The question is at which biaxial strain in the (100) plane the band gap of CaCeZr2O7 (Imma) reaches 1.05 eV, within 0.01 eV. We answer it with PBE calculations in GPAW. The available runs are at -1.5, 0, +1.5 and +3 % only.

Run one, at 0 %: 1.13 eV. That is too high. One run does not tell us which way to go, so we try +3 % next and get 0.97 eV.

From the last two runs, a straight line gives about +1.5 %. Closest available is +1.5 %, which gives 1.05 eV. This is close enough to 1.05 eV, within the tolerance. The search ends after three runs.

The following table puts the runs described above side by side, in the sequence they were made.

```
strain (%)  band gap (eV)
0                    1.13
3                    0.97
1.5                  1.05
```